The task: among 14 crystals that contain tantalum, find one whose minimum direct gap is 3.80 eV, within 0.10 eV. We run PBE0 in VASP for one crystal at a time. The structures used here come from an earlier relaxation with PBE. The mean atomic mass is already known for every candidate. Here it is:

| candidate | mean atomic mass (u) |
|---|---|
| Li2TaNbO6 (R3) | 38.37 |
| TaNbAg2O6 (R3) | 58.56 |
| YTaPb2O6 (Amm2) | 78.03 |
| ScTaO4 (P2_1) | 48.32 |
| TaPb2BiS6 (C2/m) | 99.67 |
| KTaO3 (cubic perovskite) | 53.61 |
| TaCu3Te4 (P-43m) | 110.25 |
| TaCu3Se4 (P-43m) | 85.93 |
| ScTaO4 (Cmmm) | 48.32 |
| TaCu3S4 (P-43m) | 62.48 |
| Ta3VO10 (Pm) | 53.84 |
| Na3TaH6O7 (R3) | 21.64 |
| Ba2ScTaO6 (P4/mmm) | 59.66 |
| TaV2BiO10 (Pm) | 46.56 |

Earlier results give us a rule of thumb for crystals that contain tantalum. When the mean atomic mass is higher, the minimum direct gap is mostly smaller. This guides which candidate we try.

First up is KTaO3, with a minimum direct gap of 4.82 eV.

We are above the target. So we look for a higher mean atomic mass. YTaPb2O6, at 78.03 u, gives 4.89 eV.

The rule of thumb fails for YTaPb2O6. Its result is further from the target. Other things matter besides the mean atomic mass. We go on. We are above the target. So we look for a higher mean atomic mass. TaPb2BiS6, at 99.67 u, gives 1.90 eV.

The linear estimate from the last two results is a mean atomic mass of about 85.92 u. TaCu3Se4, at 85.93 u, is the nearest one left. Its result is 3.76 eV.

It meets the target within the tolerance. We have found our crystal.